Which of 13 zirconium-doped crystals has a change in volume per atom of -3.085 %, within 0.100 %? We calculate the change in volume per atom one candidate at a time with PBE in VASP 6.6.1.

Below, each candidate is listed with its distance to the site's neighbours from earlier calculations.

```
candidate,crystal structure,defect,mean distance to neighbours (Å)
ScIr2,cubic Laves,"Zr-doped, cell of 24 atoms",3.1034
TaNbN2,Pmma,"Zr-doped, cell of 32 atoms",2.2599
LiNbO2,P6_3/mmc,"Zr-doped, +1% biaxial strain in the (0001) plane, cell of 32 atoms",2.1861
HfTaNbC3,P3m1,"Zr-doped, cell of 24 atoms",2.3010
ScAlSb2,R3m,"Zr-doped, cell of 28 atoms",2.8250
Ta2O5,Cmmm,"Zr-doped, cell of 28 atoms",2.0999
TiVO3,R3c,"Zr-doped, cell of 40 atoms",2.1190
ErYFe4,F-43m,"Zr-doped, cell of 24 atoms",2.9967
Al2O3,R-3c,"Zr-doped, cell of 40 atoms",2.1428
InN,rock salt,"Zr-doped, cell of 32 atoms",2.2887
Ca2LiMg,Heusler,"Zr-doped, cell of 32 atoms",3.2015
HfTi2MoN4,P3m1,"Zr-doped, cell of 32 atoms",2.2684
ScF3,ReO3 type,"Zr-doped, cell of 32 atoms",2.0547
```

For zirconium-doped crystals, earlier results mostly pair a larger distance to the site's neighbours with a smaller change in volume per atom. Candidates are picked with this in mind.

A first run on Zr-doped TiVO3 yields 1.669 %. Above target, so we choose a larger distance to the site's neighbours. Zr-doped Ca2LiMg (3.2015 Å) gives -3.047 %. This crystal is the one sought, so the search ends after two runs.